Target: a substitution energy of 1.5 eV, within 0.1 eV. Candidates: 11 zinc-doped crystals. Method: HSE06 in the unnamed code, one candidate per run.

Values of distance to the site's neighbours for each candidate, from earlier calculations, are listed below.

| candidate | crystal structure | defect | mean distance to neighbours (Å) |
|---|---|---|---|
| Al3Rh2Ru | P4/mmm | Zn-doped, cell of 24 atoms | 2.589 |
| Ti3AlC | Pm-3m | Zn-doped, cell of 40 atoms | 2.931 |
| TiAl3 | Cu3Au type | Zn-doped, cell of 32 atoms | 2.791 |
| TaC | rock salt | Zn-doped, cell of 54 atoms | 2.250 |
| Ge | P4_32_12 | Zn-doped, cell of 48 atoms | 2.517 |
| Al2Pt | antifluorite | Zn-doped, cell of 24 atoms | 2.613 |
| SiO2 | P4_12_12 | Zn-doped, cell of 24 atoms | 1.887 |
| BaMgAgGe2 | I-4m2 | Zn-doped, cell of 45 atoms | 2.750 |
| Mg2Ga3Ru | R-3m | Zn-doped, cell of 24 atoms | 2.815 |
| YGaO3 | Pnma | Zn-doped, cell of 40 atoms | 2.037 |
| BaMgF4 | Cmc2_1 | Zn-doped, cell of 24 atoms | 2.049 |

Among zinc-doped crystals, a larger distance to the site's neighbours has mostly been found together with a lower substitution energy in earlier results. This trend is used to select candidates. Starting with Zn-doped TiAl3, the result is -0.1 eV. The result falls short of the target. The next candidate has a smaller distance to the site's neighbours: Zn-doped Al3Rh2Ru (2.589 Å), which gives 1.5 eV. The result matches the target, which identifies this crystal as the one sought and ends the search.